In this example we ask at which share of Ta replaced by Nb the lattice parameter b of TaNO (P2_1/c) reaches 5.0210 Å, within 0.0005 Å. We answer the question with calculations using PBEsol in VASP. Only the settings 0, 25, 75 and 100 % are available for the calculations.

To begin with, we try 0 %, and the result is 5.0278 Å. Since the first run sat at the edge of the available settings and its value was too high, the remaining settings all lie on one side. Of these, 75 % is tried next and gives 5.0208 Å.

With this result the target is met within the tolerance. In total the search required two runs. An interpolation between the runs suggests that the value of exactly 5.0210 Å corresponds to roughly 72.9 %.